Finding the biaxial strain in the (0001) plane that gives NbN (NiAs type) the wanted volume per atom

Let's find which biaxial strain in the (0001) plane brings the volume per atom of NbN (NiAs type) to 10.60 Å³, within 0.02 Å³. The calculations use PBE in VASP 6.6.1. Runs exist for -0.8, 0, +0.8 and +1.6 %. Those are the only settings we can pick from.

Our first setting is +0.8 %, and it gives 10.84 Å³.

The value so far is too high. We know that stretching a crystal usually gives it more volume, so the next setting should lie on the side that corrects this. That points to -0.8 %, which gives 10.59 Å³.

Since this is within the tolerance of the target value, there is no need for another run.

An interpolation between the runs puts an exact 10.60 Å³ at roughly -0.736 %.